Which of 9 crystals of space group Pmn2_1 reaches a formation energy of -1.1738 eV/atom, within 0.0400 eV/atom? Candidates are calculated one after another with PBE in the unnamed code. For each candidate, the mean nearest-neighbour distance is available from earlier calculations. The values are as follows.

```
candidate,mean nearest-neighbour distance (Å)
ZrTaIr2Si2,2.532
NiPdSiGe,2.407
InNi2As,2.442
ZrTiSi2,2.545
SrIr2PbO6,2.124
AlCoCuAs,2.360
Mn2AlBi,2.638
VMnO4,1.895
NiPdSi2,2.357
```

Earlier results for crystals of space group Pmn2_1 mostly pair a larger mean nearest-neighbour distance with a higher formation energy. The next candidate is chosen on that basis.

1. The first candidate is ZrTaIr2Si2, with a formation energy of -0.9563 eV/atom.
2. The result is above target. Next is InNi2As, with a smaller mean nearest-neighbour distance of 2.442 Å, giving -0.2323 eV/atom.
3. For InNi2As, the result departs from the target despite its mean nearest-neighbour distance. The search goes on. SrIr2PbO6 follows, chosen for its smaller mean nearest-neighbour distance of 2.124 Å. Result: -1.1676 eV/atom.

The target is met by SrIr2PbO6: -1.1676 eV/atom.